Objective: identify which of 12 films that contain boron has a minimum direct gap of 1.5 eV, within 0.1 eV. The minimum direct gap is calculated for one candidate at a time with PBEsol in VASP 6.6.1.

The candidates and their mean nearest-neighbour distance, as obtained in earlier calculations:

```
candidate       crystal structure                   film  mean nearest-neighbour distance (Å)
ScBN2(11-20)                 P3m1                  6.1 Å                                1.615
B2SbAs(11-20)                 R3m                  7.1 Å                                2.086
GaCu2BS4(100)                 I-4                 10.2 Å                                2.023
AlB2N3(100)                 I-4m2                  5.4 Å                                1.502
AlInB2Sb4(010)                 Cm                  8.1 Å                                2.381
InBP2(11-20)                    –  7 Å, P at the surface                                2.082
NaBF4(100)                   Cmcm                  6.8 Å                                1.557
Al2BAs3(010)                 Imm2                 11.4 Å                                2.224
B3PN2(11-20)                 P3m1                  6.9 Å                                1.588
GaB2N3(100)                  Imm2                  4.1 Å                                1.553
Ba2CaB2O6(100)               C2/m                  4.2 Å                                1.707
B3P2N(100)                   Imm2                  6.0 Å                                1.638
```

For films that contain boron, earlier results indicate that mean nearest-neighbour distance and minimum direct gap mostly move in opposite directions: a larger mean nearest-neighbour distance goes with a smaller minimum direct gap. This relation is used to select candidates.

1. The search begins with InBP2(11-20), which gives 0.8 eV.
2. Below target. Selecting a smaller mean nearest-neighbour distance: GaCu2BS4(100), mean nearest-neighbour distance 2.023 Å, result 1.1 eV.
3. Since the value falls short of the target, the search moves to a smaller mean nearest-neighbour distance. Ba2CaB2O6(100), at 1.707 Å, gives 2.3 eV.

The search ends here without a candidate. According to the rule that guided it and the values computed so far, the wanted crystal would have a mean nearest-neighbour distance from 1.707 Å to 2.023 Å, and none of the candidates not yet computed lies in that interval. Of the crystals computed, GaCu2BS4(100) came closest, at 1.1 eV.